Search over strain along [001] under uniaxial stress for the target volume per atom of KF (rock salt)

For KF (rock salt), we vary the strain along [001] under uniaxial stress and calculate the volume per atom with r2SCAN+D3(BJ)-ATM in the unnamed plane-wave code until it meets 18.73 Å³, within 0.03 Å³. Only the settings -2, -1, 0, +1 and +2 % are available for runs.

We start at 0 % and obtain 18.53 Å³. Because stretching a crystal usually gives it more volume, a result that is too low points to +1 % as the next setting. That run gives 18.66 Å³. A straight line through the two latest results meets the target near +1.5 %, so the next run uses +2 % and returns 18.79 Å³. Both neighbouring settings, +1 % and +2 %, miss the tolerance, although their results lie on either side of the target of 18.73 Å³. Of the two, +2 % is closer, with 18.79 Å³. A linear estimate puts the target at about +1.5 %.